Which of 15 single layers has an effective electron mass of 0.21 mₑ, within 0.02 mₑ? The effective electron mass is calculated with PBEsol in FLEUR, one candidate at a time. All structures used here come from an earlier relaxation with r2SCAN.

Here are the minimum direct gaps of all candidates, taken from earlier calculations.

| candidate | minimum direct gap (eV) |
|---|---|
| GaInS2 | 1.9 |
| In2TeSe | 1.1 |
| ScGeBiS4 | 1.3 |
| BaSb2Te4 | 1.2 |
| BaBi2Te4 | 1.2 |
| CdBr2 | 3.2 |
| GaInSe2 | 1.6 |
| Al2TeSe | 1.9 |
| BN | 4.6 |
| Ga2TeSe | 1.2 |
| BaIn2Te4 | 0.8 |
| AlN | 3.7 |
| ScGeBiSe4 | 1.1 |
| GaN | 2.6 |
| PbI2 | 2.8 |

Among single layers, a larger minimum direct gap has mostly gone with a larger effective electron mass in earlier results. The search uses this to pick candidates. The first candidate is BaSb2Te4, with an effective electron mass of 0.11 mₑ. Since the value lies below the target, we take GaInS2, whose minimum direct gap is larger at 1.9 eV. Its result is 0.21 mₑ. The result is within the tolerance. This is the crystal we were searching for.